# Films that contain strontium screened for electron affinity

This section searches 9 films that contain strontium for an electron affinity of 1.3 eV, within 0.1 eV. Calculations are done individually with the unnamed code, using r2SCAN+D3(BJ).

Values of mean nearest-neighbour distance for each candidate, from earlier calculations, are listed below.

| candidate | crystal structure | film | mean nearest-neighbour distance (Å) |
|---|---|---|---|
| Sr2SnO4(110) | Cmce | 10.4 Å | 2.1357 |
| SrCaSbI(110) | P4/mmm | 6.6 Å | 3.1885 |
| RbSrCO3F(11-20) | P-6m2 | 10.5 Å | 1.8385 |
| SrO2(100) | Cmcm | 12.9 Å | 1.8224 |
| Sr2N(11-20) | R-3m | 7.6 Å | 2.3741 |
| SrAgBiSe3(010) | P2_1/m | 4.2 Å | 2.6930 |
| Sr5TeSe4(001) | I4/m | 12.6 Å | 3.1038 |
| Sr2HfSnO6(100) | I4/m | 8.5 Å | 2.1030 |
| SrCaO4(100) | I422 | 12.1 Å | 1.8222 |

Among films that contain strontium, a larger mean nearest-neighbour distance has mostly been found together with a larger electron affinity in earlier results. This trend is used to select candidates. SrAgBiSe3(010) is calculated first and gives 3.4 eV. Above target. Next is SrCaO4(100), with a smaller mean nearest-neighbour distance (1.8222 Å). Result: 1.0 eV. A linear estimate from the last two results gives a mean nearest-neighbour distance of roughly 1.9311 Å. The closest remaining candidate is RbSrCO3F(11-20) (1.8385 Å), with a result of 1.2 eV. The crystal therefore matches the target, and no further candidates are needed.